**Determination of the biaxial strain in the (0001) plane at which Ga3AlN4 (R-3m) attains a specified minimum direct gap**

The aim is a minimum direct gap of 1.179 eV (tolerance 0.020 eV) for Ga3AlN4 (R-3m), to be reached by adjusting the biaxial strain in the (0001) plane. All runs are carried out with Quantum ESPRESSO at the PBE level. Runs are limited to the following settings: -0.75, 0, +0.75 and +1.5 %.

Starting at 0 %, the calculation yields 1.436 eV. As the result is too high and a single run does not indicate the direction, a second calculation is performed at +0.75 %, yielding 1.308 eV. From a straight line through the two latest points, the target is expected at about +1.51 %. A run at +1.5 %, the nearest possible setting, gives 1.180 eV. Agreement with the target within the tolerance is reached, and the search is closed, three runs having been made.